Finding the pressure that gives SrCl2 (fluorite) a chosen transverse speed of sound

We seek the pressure at which SrCl2 (fluorite) has a transverse speed of sound of 2.22 km/s, within 0.01 km/s. The calculations use PET-OMAD-S in UPET. We can run the calculation at 0, 0.5, 1 and 1.5 GPa, and at no other setting.

The first run is at 1 GPa. It gives 2.20 km/s. Too low. A single run cannot show the direction. The next run is at 0 GPa. It yields 2.13 km/s. From the last two runs, a straight line gives about 1.29 GPa. We take 1.5 GPa, the nearest setting. It returns 2.22 km/s. That lies within the tolerance. The search took three runs.